Which share of Mg replaced by Be brings the lattice parameter a of MgGeP2 (I-42d) to a set value

For MgGeP2 (I-42d), the lattice parameter a is to be brought to 7.74 Å, within 0.04 Å, by choosing the share of Mg replaced by Be. Calculations with PBEsol in VASP at different settings settle the question. Calculations are available only at 0, 25, 50, 75 and 100 %, so the answer has to be chosen from among these settings.

A first calculation at 25 % yields 7.87 Å.

That lies above the target. To learn which way to move, we add a run at 50 %, which gives 7.65 Å.

No available setting meets the tolerance. The settings 25 % and 50 % are neighbours and their results bracket 7.74 Å, but both miss it by too much. The best we can offer is 50 %, which gives 7.65 Å, while linear interpolation between the two places the target at roughly 40 %.